We are given 12 crystals of space group R3m that contain arsenic and wish to find one whose mean nearest-neighbour distance lies within 0.020 Å of 2.258 Å. The mean nearest-neighbour distance is computed for a single candidate at a time, with SevenNet-l3i5 in SevenNet. We start from the following table, which gives the known mean atomic mass of each candidate.

```
candidate    mean atomic mass (u)
Sb3As5                       92.5
Zr2Fe2AsI                    82.7
B2SbAs                       54.6
Ga2SbAs                      84.0
Tl3AsSe3                    132.1
Al2SbAs                      62.7
Ga7Sb2As5                    79.0
GaIn3Sb2As2                 100.9
Ga3BAs4                      65.0
AlBSbAs                      58.6
AlInBiAs                    106.4
In2SbAs                     106.6
```

Previous results for crystals of space group R3m that contain arsenic suggest that a higher mean atomic mass generally accompanies a larger mean nearest-neighbour distance. The choice of candidate is guided by this.

The first candidate is AlInBiAs, whose mean nearest-neighbour distance comes out at 2.629 Å. That is too high, so we turn to a crystal with a lower mean atomic mass: Al2SbAs, whose mean atomic mass is 62.7 u. It gives 2.551 Å. To bring the value down, we move to B2SbAs, whose mean atomic mass of 54.6 u is lower. Its result is 2.129 Å. A linear estimate from the last two results points to a mean atomic mass of roughly 57.1 u. Among those not yet tried, AlBSbAs lies nearest with 58.6 u, and we obtain 2.260 Å. So this is the crystal we were seeking, and no further candidates need be examined.